At which biaxial strain in the (100) plane does the density of Co3NiCu4 (C2) come to 9.498 g/cm³, within 0.010 g/cm³? Calculations with PBEsol, carried out in VASP 6.6.1, are used to answer this. A run may be performed at each of the settings -1, -0.5, 0, +0.5 and +1 %, but at no other setting.

The search begins at 0 %, where the result is 9.372 g/cm³. The current value is too low. It is known that stretching a crystal usually lowers its density, so the search continues with −0.5 %, which yields 9.437 g/cm³. Taking the last two runs and assuming a straight line, the target is expected near −0.97 %. The nearest possible setting is −1 %, and it gives 9.500 g/cm³. The result agrees with the target of 9.498 g/cm³ within the tolerance, so the search is complete after three runs.